Identification of a crystal with a target ionisation energy among films with (010) faces

Among 9 films with (010) faces, the one with an ionisation energy of 5.0 eV, within 0.1 eV, was sought. The ionisation energy was calculated for one candidate at a time at the PBEsol level with GPAW.

The mean nearest-neighbour distance of each candidate, as known from earlier calculations, is listed in the following table.

| candidate | crystal structure | film | mean nearest-neighbour distance (Å) |
|---|---|---|---|
| BeCd4Te3Se2(010) | Cm | 6.5 Å | 2.513 |
| SiGeN2O(010) | Cc | 5.6 Å | 1.685 |
| Na2CuF4(010) | P2_1/c | 13.8 Å | 2.013 |
| Au2S3(010) | Fdd2 | 3.5 Å | 2.193 |
| Ge4SnTe3Se2(010) | Cm | 4.1 Å | 2.680 |
| HfSiO4(010) | Cmmm | 9.8 Å | 1.860 |
| Cd5HgTe3Se3(010) | Cm | 6.7 Å | 2.638 |
| Mg2SeS(010) | Pmmn | 5.3 Å | 2.572 |
| Al3As2P(010) | Imm2 | 17.9 Å | 2.398 |

For films with (010) faces, earlier results indicate that the ionisation energy is mostly lower when the mean nearest-neighbour distance is larger. This relation was applied in selecting the candidates. A value of 6.4 eV was obtained for the first candidate, SiGeN2O(010). Since the value exceeded the target, BeCd4Te3Se2(010), with a larger mean nearest-neighbour distance of 2.513 Å, was calculated next, yielding 5.5 eV. As the value was too high, Ge4SnTe3Se2(010) was taken next because of its larger mean nearest-neighbour distance of 2.680 Å. A value of 4.6 eV was obtained. Fitting a straight line to the last two results pointed to a mean nearest-neighbour distance of about 2.606 Å. Next was Cd5HgTe3Se3(010), with 2.638 Å, the nearest available. Result: 5.3 eV. The search was ended without a match after four runs. From the results obtained and the rule used to guide the search, the wanted crystal would be expected to have a mean nearest-neighbour distance between 2.638 Å and 2.680 Å, but none of the untried candidates falls within this interval. The closest value was found for Cd5HgTe3Se3(010), at 5.3 eV.